Calculations with PBEsol in Quantum ESPRESSO 7.5 were used to find the share of Sr replaced by Pb at which SrSe (rock salt) has a lattice parameter a of 6.1506 Å, within 0.0050 Å. The accessible settings are restricted to 0, 25, 50, 75 and 100 %.

At 75 %, the first calculation gave 6.1279 Å.
The value was too low, but one run cannot show the direction. We therefore ran a second calculation at 50 % and obtained 6.1535 Å.
This lies within the tolerance of the target value. No further runs are needed.